Among 11 crystals that contain chromium, a crystal with a formation energy of -1.396 eV/atom, to within 0.090 eV/atom, was sought. Candidates were calculated one after another with PBE, using VASP 6.6.1.

The mean atomic mass of each candidate was already known and is listed in the following table.

```
candidate    structure  mean atomic mass (u)
KCrS2             R-3m                  38.8
Hf9CrCoMo3    P6_3/mmc                 143.2
Zr6Hf4Cr3Ge   P6_3/mmc                 106.4
BaCr2Bi2O       P4/mmm                 112.5
Ti13Cr8Al9         R3m                  42.7
Li5Ta3Cr3         Cmcm                  66.7
Nd2Cr4Si5         Ibam                  57.9
La2CrFeO6          R-3                  48.2
Cr2CoP3             Pm                  42.6
MgCr2P2O10          P1                  23.3
K3Cr2CuO8        P-3m1                  29.5
```

In earlier results for crystals that contain chromium, crystals whose mean atomic mass was higher mostly also had a higher formation energy. Candidates were chosen with this in mind. Starting with MgCr2P2O10, the calculation gave -2.189 eV/atom. To raise the result, a candidate with a higher mean atomic mass was selected, namely Nd2Cr4Si5 (57.9 u). It gave -0.231 eV/atom. By a linear estimate from the two latest results, the target corresponds to a mean atomic mass of about 37.3 u. The closest remaining candidate, KCrS2 at 38.8 u, yielded -0.940 eV/atom. A linear estimate based on the last two results gave a mean atomic mass of about 26.5 u. The candidate K3Cr2CuO8, with 29.5 u, was closest and resulted in -1.817 eV/atom. The search ended without a match. The results so far, together with the rule that guided the search, placed the mean atomic mass of the wanted crystal between 29.5 u and 38.8 u, but none of the untried candidates had a mean atomic mass in that range. The closest result was that of K3Cr2CuO8, at -1.817 eV/atom.